### Locating the strain along [1-100] under uniaxial stress at which LuScO3 (P3m1) attains a prescribed mean nearest-neighbour distance

This section follows a search for the strain along [1-100] under uniaxial stress that gives LuScO3 (P3m1) a mean nearest-neighbour distance of 2.1236 Å, within 0.0010 Å, the mean nearest-neighbour distance being calculated with PBEsol in VASP 6.6.1. Only the settings -3, -2, -1 and 0 % are open to calculation, which means that the value in question has to be located within this fixed set.

A first calculation at 0 % yields 2.1373 Å.

It is known that stretching a crystal usually moves its atoms apart. With the current value too high, this fixes the side on which the search must continue, and the run with -2 % returned 2.1242 Å.

This lies within the tolerance, and the search ends here.